Among 8 crystals of space group Cmcm, the aim is to find a crystal with a mean nearest-neighbour distance of 1.8412 Å, within 0.0200 Å. Each candidate is calculated in turn, using r2SCAN+rVV10 in the unnamed code.

For all candidates the mean atomic mass is known in advance, as the following table shows.

| candidate | mean atomic mass (u) |
|---|---|
| SnPbO3 | 74.78 |
| PbTe | 167.40 |
| NbS2 | 52.34 |
| CaNiO2 | 32.69 |
| BaNiO2 | 57.01 |
| TiCo2Mo2Si3 | 55.24 |
| SrNiO2 | 44.58 |
| MgSiO3 | 20.08 |

Earlier results for crystals of space group Cmcm indicate that a higher mean atomic mass mostly goes with a larger mean nearest-neighbour distance, and the workflow uses this to choose among the candidates. Starting the search, TiCo2Mo2Si3 is calculated first and gives 2.3243 Å. Since the result lies above the target, a crystal with a lower mean atomic mass is taken next: MgSiO3, at 20.08 u, which gives 1.8411 Å. The result matches the target of 1.8412 Å within the tolerance, so the search stops with this crystal.